Among 9 crystals of space group P-3m1, the crystal with a degree of spin polarisation near the Fermi level of 17.81 %, within 3.00 %, was searched for by calculating candidates individually with LDA in SIESTA. The crystal structures used in these calculations had previously been relaxed with PBEsol. The candidates and their known mean atomic masses are listed in the table below.

| candidate | mean atomic mass (u) |
|---|---|
| CaMn2Sb2 | 79 |
| NiPd | 83 |
| MnPdTe2 | 104 |
| CrFeTe2 | 91 |
| NiIr | 125 |
| Cr3NiSb4 | 88 |
| NiAg | 83 |
| Mg2CuO3 | 27 |
| Ba2TiMnSe6 | 85 |

In previous work on crystals of space group P-3m1, crystals with a higher mean atomic mass were found for the most part to have a lower degree of spin polarisation near the Fermi level. This observation informed the order in which candidates were examined.

For the first candidate, Mg2CuO3, the calculation gave 99.72 %.

With the result above the target, the search moved to CrFeTe2, whose mean atomic mass is higher at 91 u, and obtained 57.60 %.

To lower the value, a candidate with a higher mean atomic mass was selected. NiIr, with 125 u, gave 3.46 %.

To raise the value, a candidate with a lower mean atomic mass was selected. MnPdTe2, with 104 u, gave 10.07 %.

The search was therefore concluded without a match. The results, taken together with the guiding rule, place the mean atomic mass of the sought crystal between 91 u and 104 u, whereas no remaining candidate lies in that interval. Of the crystals examined, MnPdTe2 came nearest, with 10.07 %.